**Which pressure gives Si2PbC3 (P3m1) the band gap we want**

At what pressure does the band gap of Si2PbC3 (P3m1) come to 0.287 eV (within 0.004 eV)? To find out, we ran PBEsol calculations in VASP. Runs can only be done at the following settings: 0, 1.5, 3 and 6 GPa.

We start at 0 GPa and get 0.330 eV.

The first run already used the setting at one end of the range, and the result came out too high. That leaves only the settings on one side, so the next run uses 3 GPa, which gives 0.287 eV. With that, the result is inside the tolerance and no further runs are needed.